Among 12 crystals that contain phosphorus, one with a formation energy of -0.846 eV/atom, within 0.040 eV/atom, is sought. Each candidate gets a separate PBEsol calculation in CP2K 2026.2.

Earlier calculations provide these volumes per atom for the candidates:

| candidate | volume per atom (Å³) |
|---|---|
| AlPN2 (R3m) | 10.483 |
| B4SbAsP2 (Pmm2) | 13.711 |
| TaNbMo2P4 (P3m1) | 14.994 |
| Ga4Sb3P (Amm2) | 27.036 |
| Al8In2As5P5 (Cm) | 23.002 |
| In2SbP (R3m) | 30.534 |
| RbSbP2 (Fd-3m) | 47.918 |
| V2PC (P6_3/mmc) | 10.837 |
| Ta2Au2P3Cl3 (Amm2) | 18.589 |
| Hf2P2S (P-3m1) | 18.408 |
| Ga2SbP (P-4m2) | 24.553 |
| Ge3P4 (I-43d) | 20.236 |

The choice draws on earlier results for crystals that contain phosphorus: there, a larger volume per atom usually comes with a higher formation energy.

1. The first candidate is RbSbP2, with a formation energy of 0.607 eV/atom.
2. A smaller volume per atom should lower the result, so TaNbMo2P4 (14.994 Å³) follows and gives -0.866 eV/atom.

This crystal is the one sought, and the search ends.